Among 10 crystals of four elements, we look for an effective electron mass of 0.519 mₑ, allowing 0.020 mₑ. Candidates are calculated one after another with PBE+D3(BJ) in CP2K. We start from the band gap of the candidates, as found in earlier calculations.

```
candidate   structure  band gap (eV)
Al3InAs2P2         Pm           1.05
SrAl2B2Se7        R32           1.84
Ag2SnPbSe4        I-4           0.46
Cs2NaAlCl6      Fm-3m           3.94
SrAl2B2O7         R32           4.76
AlGa2InAs4      P-4m2           0.34
SrAl2B2S7         R32           2.40
CsAsH2O4         P2_1           3.77
Sb2TeSI2       Pmn2_1           0.92
Ca4SbPO          I4mm           1.14
```

Since earlier results for crystals of four elements mostly pair a larger band gap with a larger effective electron mass, we choose candidates accordingly. Our first calculation, for Cs2NaAlCl6, yields 0.435 mₑ. The result is below the target. Next is SrAl2B2O7, with a larger band gap of 4.76 eV, giving 0.526 mₑ. This crystal fits the search, and no further candidates need to be checked.